We're looking through 10 crystals that contain nitrogen for a maximum zone-centre phonon frequency without LO shift of 511.5 cm⁻¹, with a tolerance of 40.0 cm⁻¹. The maximum zone-centre phonon frequency without LO shift of each candidate is calculated with PET-OMat-S in UPET 0.3.1 as we go. Here is the mean atomic mass of each candidate, which is already known:

| candidate | structure | mean atomic mass (u) |
|---|---|---|
| Y4Sc2InBN8 | Pm | 42.70 |
| Ga3As3N8 | Pm | 39.00 |
| NbVN2 | Imm2 | 42.97 |
| HfC5N8 | I-4 | 25.04 |
| Zr2TiN3 | P2/m | 45.39 |
| Sc2AlIn2N5 | C2/m | 41.66 |
| Zr4CN3 | C2/m | 52.37 |
| Al2InN3 | P3m1 | 35.13 |
| Zr5SiN8 | F-43m | 42.59 |
| ZrTaNb4N6 | P3m1 | 60.65 |

Going by earlier results for crystals that contain nitrogen, those whose mean atomic mass is higher mostly have a maximum zone-centre phonon frequency without LO shift that is lower. That steers the next pick. The search opens with Al2InN3, with a maximum zone-centre phonon frequency without LO shift of 766.5 cm⁻¹. That is too high, so a crystal with a higher mean atomic mass comes next: Sc2AlIn2N5, with a mean atomic mass of 41.66 u. It gives 607.9 cm⁻¹. A linear estimate from the last two results suggests a mean atomic mass of roughly 45.63 u. The nearest remaining candidate is Zr2TiN3, with 45.39 u, and it gives 575.0 cm⁻¹. If the change between the last two results were linear, the target would sit at a mean atomic mass of about 52.59 u. Among those left, Zr4CN3 is closest at 52.37 u. It gives 579.2 cm⁻¹. So Zr4CN3 is a step the wrong way, which tells us there's more to this than the mean atomic mass. To lower the result, the search moves to a higher mean atomic mass, selecting ZrTaNb4N6 (60.65 u). The value obtained is 534.6 cm⁻¹. So the search is over, since this crystal is the one being looked for.